The aim is to find, among 13 crystals that contain titanium, one with a formation energy of -2.879 eV/atom (tolerance 0.100 eV/atom). Each candidate is calculated in turn with PBEsol in GPAW.

Each candidate's mean nearest-neighbour distance, from earlier calculations:

| candidate | structure | mean nearest-neighbour distance (Å) |
|---|---|---|
| TiS | WC type | 2.4501 |
| TiW2N3 | I4/mmm | 2.0852 |
| KLaTi2O6 | P4/mmm | 2.1019 |
| Ti4Co7Ge6 | Im-3m | 2.4386 |
| LuScTi2O7 | C2/c | 1.8838 |
| TiAl2 | Pmmn | 2.7923 |
| HfTi2CN2 | P-3m1 | 2.1675 |
| TiAuPd | Cmmm | 2.7156 |
| ZrHf2TiN4 | P2/m | 2.2170 |
| HfTiSi2O8 | P3 | 1.6733 |
| Ti3WSi4 | Pmmm | 2.5588 |
| TiTaSi4 | Amm2 | 2.5065 |
| MgTiO3 | R-3 | 1.9044 |

Following earlier results for crystals that contain titanium, in which a larger mean nearest-neighbour distance mostly came with a higher formation energy, the choice is made accordingly. We start with Ti4Co7Ge6, which gives -0.591 eV/atom. Since the value is too high, we pick HfTiSi2O8 with its smaller mean nearest-neighbour distance (1.6733 Å) and obtain -2.926 eV/atom. The target, -2.879 eV/atom, is met within tolerance, so the search ends with this crystal after two runs.